# Finding a crystal with a target minimum direct gap among crystals that contain sodium

We want to find which of 12 crystals that contain sodium has a minimum direct gap of 5.1 eV, within 0.1 eV. We calculate the minimum direct gap for one candidate at a time with HSE06 in VASP 6.6.1. The following table shows the formation energy of the candidates, which earlier calculations provide.

| candidate | formation energy (eV/atom) |
|---|---|
| NaAlCd2Te4 (I-42m) | -0.69 |
| NaMg2AlSe4 (I-42m) | -1.29 |
| Na2InH4O4F (P4/nmm) | -1.52 |
| Na2InH4IO4 (P4/nmm) | -1.33 |
| Na2InH4ClO4 (P4/nmm) | -1.41 |
| NaAlTe2 (I-42d) | -0.82 |
| NaBeSb (P6_3/mmc) | -0.26 |
| Na3SbSe4 (I-43m) | -0.83 |
| CsNa2Sb (Heusler) | -0.43 |
| Na2InH4BrO4 (P4/nmm) | -1.38 |
| Na3AsSe4 (I-43m) | -0.80 |
| Na2ZnSnSe3S (Cm) | -0.84 |

Among crystals that contain sodium, a higher formation energy mostly goes with a smaller minimum direct gap, according to earlier results. This guides which candidate I pick next. The first candidate is Na2ZnSnSe3S, and its minimum direct gap is 1.7 eV. To raise the result, we look for a crystal with a lower formation energy. Na2InH4O4F, at -1.52 eV/atom, gives 5.1 eV. This matches 5.1 eV within the tolerance, so the search ends here after two runs.